This search goes through 10 crystals with the cubic Laves structure that contain osmium to find one with a volume per atom of 16.1 Å³ within 0.1 Å³. The calculations use PBE in VASP, one crystal at a time.

The mean atomic mass of each candidate is already known and is listed in the following table.

| candidate | mean atomic mass (u) |
|---|---|
| ZnOs2 | 149 |
| LiOs2 | 129 |
| Cu2Os | 106 |
| Pd2Os | 134 |
| TlOs2 | 195 |
| La2Os | 156 |
| Os2N | 131 |
| RhOs2 | 161 |
| RuOs2 | 161 |
| Os2Bi | 196 |

Since earlier results for crystals with the cubic Laves structure that contain osmium show that a higher mean atomic mass mostly goes with a larger volume per atom, the mean atomic mass serves as a guide in this search.

The first candidate is LiOs2, and its volume per atom comes out as 15.9 Å³.

This is too low, so a crystal with a higher mean atomic mass is next: Os2N, whose mean atomic mass is 131 u. It gives 15.2 Å³.

The step to Os2N increased the distance to the target. Clearly the mean atomic mass does not account for everything, so we continue. Since the value is too low, the next candidate is Pd2Os, with a higher mean atomic mass of 134 u. Its result is 15.3 Å³.

The result lies below the target. We therefore move to a higher mean atomic mass and calculate ZnOs2 (149 u), which yields 16.1 Å³.

This is the crystal that was looked for, so the search ends here.